The question addressed here is at which biaxial strain in its plane the minimum direct gap of WMo3Se7S (single layer) equals 1.32 eV to within 0.02 eV. Calculations with LAK in VASP 6.6.1 are used to answer it. The available runs are restricted to the settings -2, -1, 0, +1 and +2 %.

Starting at −2 %, the calculation returns 1.68 eV.
Because the initial run was made at the extreme setting and its value was too high, the search could continue in one direction only. At −1 % the value is 1.60 eV.
A linear estimate from the last two runs places the target near +2.5 %. The closest setting available, +2 %, yields 1.33 eV.
The value is within the tolerance of the target, so the search stops here, after three runs in total.

All calculations are collected in the following table, in order of execution.

```
strain (%)  minimum direct gap (eV)
−2                             1.68
−1                             1.60
2                              1.33
```